# Crystals that contain aluminium: search for a crystal with the required elastic constant C33

The objective was an elastic constant C33 of 429.43 GPa, within 9.00 GPa, from one of 15 crystals that contain aluminium. Candidates were calculated one after another in UPET with PET-OMat-S.

From earlier calculations, the formation energy was available for every candidate:

| candidate | structure | formation energy (eV/atom) |
|---|---|---|
| Mn2AlAu | P4/mmm | -0.0984 |
| AlGaIn6N8 | P3m1 | -0.2003 |
| Al4As3P | P6_3mc | -0.5126 |
| Al2Ga3BN6 | P3m1 | -0.8099 |
| TiAl5Co | P4/mmm | -0.4374 |
| Al2NiRu | P4/mmm | -0.6860 |
| Al7CuRu8 | I4/mmm | -0.4927 |
| Sc2AlN3 | I4/mmm | -1.6255 |
| AlIn2BAs4 | P3m1 | 0.0126 |
| Al4CoNiCu2 | P4/mmm | -0.4295 |
| AlCo4Ni2Pt | R-3m | -0.0458 |
| Al10CuMo | R-3 | -0.0809 |
| AlGa2Sb2P | I-4m2 | -0.1779 |
| TiNb3Al4Ru8 | R-3m | -0.6606 |
| AlGaIn2N4 | P3m1 | -0.3800 |

For crystals that contain aluminium, earlier results indicated that the elastic constant C33 was mostly lower where the formation energy was higher. The search made use of this.

AlGaIn2N4 was calculated first. Its elastic constant C33 came out at 288.38 GPa.

Too low. The next candidate, Al2Ga3BN6, had a lower formation energy (-0.8099 eV/atom) and gave 427.54 GPa.

The result met the target of 429.43 GPa within the tolerance, so this was the crystal being sought.